The target is a uniaxial stress of 6.005 GPa for MgO2 (Pa-3), with an accepted deviation of 0.600 GPa. The required strain along [001] under uniaxial stress is found from a series of WC calculations in SIESTA 5.4.2. Calculations can be performed only at -3, -1.5, +1.5 and +3 %.

The initial setting is -1.5 %, for which the calculation gives -3.237 GPa.
Because more stretching needs more tensile stress and the current value is too low, +3 % is chosen for the next run. It yields 5.697 GPa.
With this result inside the tolerance, the search is complete after two runs.